Selecting one of the crystals that contain hafnium by its density

I am looking for a crystal among 9 crystals that contain hafnium whose density is 6.3 g/cm³, give or take 0.2 g/cm³. Each candidate is calculated separately with r2SCAN in the unnamed plane-wave code.

The mean atomic mass is already known for every candidate and is listed below.

```
candidate              mean atomic mass (u)
HfSnO4 (P-42_1m)                      60.20
ZrHf2SnO8 (Pmm2)                      57.91
Cs4HfGeCl12 (R-3m)                    67.12
ScHf5 (P-62m)                        156.23
ZrHfW2O8 (P2/m)                       63.78
HfSn2 (P6_222)                       138.64
HfSi3Ge2Sn2O16 (Pmm2)                 37.56
Hf2TiTaSi4 (Pmm2)                     87.27
ZrHf2C2N (P-3m1)                      81.04
```

My choice follows a trend from earlier results for crystals that contain hafnium: a higher mean atomic mass mostly means a higher density.

For ZrHf2SnO8, the first candidate, I get 8.5 g/cm³.

Since the result is above the target, I picked a crystal with a lower mean atomic mass: HfSi3Ge2Sn2O16, at 37.56 u. It gives 6.3 g/cm³.

This is the crystal I was looking for, so the search ends here.